## Tuning the lattice parameter a of Li2AlCuAs2 (R3m) by pressure

This section finds the pressure at which the lattice parameter a of Li2AlCuAs2 (R3m) comes to 4.0837 Å, within 0.0080 Å, using calculations with PBEsol in GPAW 26.7.0. Calculations are available only at 0, 2.5, 5 and 10 GPa.

Starting at 0 GPa, the result is 4.1319 Å. The value found up to this point is too high. Pressure usually shortens the lattice parameters, so the search moves to 5 GPa, where the result is 4.0419 Å. Drawing a straight line through the last two results puts the target near 2.7 GPa. The run is made at 2.5 GPa, the nearest available setting, and gives 4.0836 Å. This meets the target of 4.0837 Å within the tolerance, which ends the search.